# Finding a crystal with a set change in volume per atom among point defects in crystals that contain oxygen

Target: a change in volume per atom of -0.807 %, within 0.200 %. Candidates: 11 point defects in crystals that contain oxygen. Each is calculated in turn with PET-MAD-S 1.6 in UPET 0.3.1.

The distance to the site's neighbours of each candidate is known from earlier calculations. The values are listed below.

| candidate | crystal structure | defect | mean distance to neighbours (Å) |
|---|---|---|---|
| Os3Sn15O14 | Cm | F-doped, cell of 32 atoms | 2.26 |
| ZnCdO2 | R3m | 14.3% Sn | 2.09 |
| ZrO2 | P4_2/nmc | Pd-doped, cell of 48 atoms | 2.02 |
| HfSnO4 | Cmmm | Ga-doped, cell of 24 atoms | 2.01 |
| InAgSeO | I2_12_12_1 | 25% Hg | 2.33 |
| IrO2 | Pa-3 | 6.25% F | 2.08 |
| InAgO2 | P6_3/mmc | Sn-doped, cell of 32 atoms | 2.10 |
| Ti4O5 | I4/m | 6.25% Cd | 2.23 |
| ReO3 | ReO3 type | V-doped, cell of 32 atoms | 1.88 |
| MgZn4O5 | I-4m2 | 12.5% Al | 1.80 |
| GaCuGe2O6 | R3 | In-doped, cell of 40 atoms | 2.12 |

Among point defects in crystals that contain oxygen, a larger distance to the site's neighbours mostly goes with a larger change in volume per atom. Earlier results show this. The search uses it as a guide.

1. Run 1: Ti4O5 with 6.25% Cd. Result: 2.318 %.
2. Too high. The next pick is V-doped ReO3, whose distance to the site's neighbours is smaller, at 1.88 Å. It gives -0.892 %.

This crystal matches the target of -0.807 %. The search is complete after two runs.